The aim of this part was to find the biaxial strain in the (10-10) plane at which the mean nearest-neighbour distance of ZnAlAsS (R3m) reached 2.3682 Å, within 0.0010 Å. To answer this, calculations were run with r2SCAN in the unnamed code. We were able to run the calculations at 0, +1, +2 and +3 % and at no other settings.

The search began at 0 %, with a result of 2.3599 Å.

At this point the value was too low. From physics, stretching a crystal usually moves its atoms apart. Following this, +1 % was run next and gave 2.3680 Å.

The result was within the tolerance, and the search ended here after two runs.